### Determination of the biaxial strain in the (010) plane at which Ge3Se4O2 (P1) attains a prescribed in-plane stress

For Ge3Se4O2 (P1), the biaxial strain in the (010) plane is sought at which the in-plane stress equals -1.691 GPa within a tolerance of 0.200 GPa. The calculations are done with r2SCAN in the unnamed plane-wave code. A run may be performed at each of the settings -2.4, -1.2, +1.2 and +2.4 %, but at no other setting.

At +1.2 %, the first calculation yields 0.795 GPa. The result so far is too high, and since more stretching needs more tensile stress, the setting -1.2 % is the appropriate next step. It gives -0.839 GPa. Drawing a straight line through the last two points puts the target near -2.5 %. The next run is therefore made at -2.4 %, the nearest available setting, and gives -1.699 GPa. The target is thus met within the tolerance, and the search concludes after three runs.